The aim is to find the strain along [010] under uniaxial stress at which TiO2 (C2/m) has a transverse strain of -0.60 %, to within 0.06 %. Calculations were performed with PBE using VASP. Results exist for the settings -2, -1, +1 and +2 % only. Intermediate settings were not computed.

At -2 %, the initial calculation yields 0.66 %. As a crystal that is stretched in one direction usually shrinks across it, and the value obtained so far was too high, the search continued with -1 %. The result was 0.32 %.

On a straight line through the last two results, the target lies at approximately +1.7 %. At +2 %, the closest available setting, the value is -0.59 %. This is within the tolerance, and the search ends here.